Calculations with LDA in GPAW 26.7.0 show at which pressure the density of ZrInCu2 (Heusler) comes to 9.44 g/cm³, within 0.02 g/cm³. Only the settings 0, 2, 4, 6 and 8 GPa are available for runs.

The first run, at 0 GPa, gives 8.98 g/cm³. A value that is too low calls for a change of setting. Since pressure raises the density, the change went toward 2 GPa. This gave 9.10 g/cm³. A straight line through the last two runs reaches the target at about 7.7 GPa. The nearest available setting is 8 GPa. It gives 9.43 g/cm³. This matches the target within the tolerance, so the search ends after three runs.